## Finding a crystal with a given elastic constant C11 among crystals of space group P4/mmm that contain ruthenium

The aim of this search is to find which of 9 crystals of space group P4/mmm that contain ruthenium has an elastic constant C11 of 392 GPa, within 7 GPa. The elastic constant C11 is calculated with PBE in the unnamed code for one candidate at a time.

Earlier calculations provide the volume per atom of each candidate, and the table below summarises them.

| candidate | volume per atom (Å³) |
|---|---|
| TaAlRu2 | 14.806 |
| Sr2ZrRuO6 | 13.521 |
| CoRuSi4 | 13.924 |
| NbRuPb2O6 | 13.176 |
| Al2NiRu | 12.903 |
| Fe2NiRu | 12.367 |
| TaNbRu2 | 16.079 |
| K2RuMoO6 | 12.151 |
| Ti2MnRu | 13.959 |

The choice was guided by a trend seen in earlier results for crystals of space group P4/mmm that contain ruthenium, namely that a larger volume per atom mostly comes with a higher elastic constant C11.

1. The first candidate is Fe2NiRu, and its elastic constant C11 comes out as 202 GPa.
2. Since the result lies below the target, the next candidate should have a larger volume per atom. This is TaNbRu2, with 16.079 Å³, and its calculation gives 397 GPa.

This crystal is therefore the one that was sought, found after two runs.